**Crystals that contain palladium screened for a wanted formation energy**

Among 9 crystals that contain palladium, we looked for a formation energy of -0.392 eV/atom, within 0.080 eV/atom. The formation energy was computed with PBE+U in VASP 6.6.1 for one candidate at a time. For each candidate, the volume per atom is known from earlier calculations, as shown in the following table.

```
candidate     structure  volume per atom (Å³)
EuMgIn3Pd        P2_1/m                 24.76
Gd2Ga12Pd        P4/nbm                 19.48
Eu3Pd6PtB2         R-3m                 17.64
EuTlPd             Pnma                 25.69
Fe3PdF8              P1                 12.08
EuPd3P           P4/nmm                 18.76
RbMnPdF5           Imma                 17.07
NaVPdF6            P31c                 13.33
Eu6Zn4PdRu12      Im-3m                 18.82
```

Among crystals that contain palladium, a larger volume per atom mostly goes with a higher formation energy, according to earlier results. This trend guided the search. We began with EuPd3P, which gives -0.799 eV/atom. The value is too low. The next candidate, Gd2Ga12Pd, has a larger volume per atom of 19.48 Å³ and gives -0.383 eV/atom. The result lies within the tolerance. This crystal is the one sought for a target of -0.392 eV/atom, found after two runs.